Volume per atom of Mg2CdGe3O6 (Cm) as a function of pressure

This search seeks the pressure at which the volume per atom of Mg2CdGe3O6 (Cm) equals 13.0 Å³ within 0.1 Å³, computed with PET-OMAD-S in UPET. Calculations are available only at 0, 3, 6 and 9 GPa.

Starting at 0 GPa gives 14.1 Å³. The current value is too high, and pressure lowers the volume per atom. The search therefore moves to 6 GPa, with 12.2 Å³. Linear estimation puts the target at about 3.5 GPa. The nearest setting available is 3 GPa, giving 13.0 Å³. This meets the target of 13.0 Å³ within tolerance, ending the search after three runs.

Runs are summarized below in the sequence in which they were carried out.

```
pressure (GPa)  volume per atom (Å³)
0                               14.1
6                               12.2
3                               13.0
```